Question: at which biaxial strain in the (11-20) plane does the in-plane stress of Zn2In2CdO6 (R3m) reach -2.480 GPa, within 0.300 GPa? We answer this with PBEsol calculations in VASP. Runs are only possible at -1.6, -0.8, +0.8 and +1.6 %.

Run 1 is at -0.8 % and gives -1.320 GPa.

The last result is too high. The relevant physics is that more stretching needs more tensile stress. -1.6 % lies on the side this suggests. Its result is -2.586 GPa.

The result falls within the tolerance. The search is done, with two runs in total.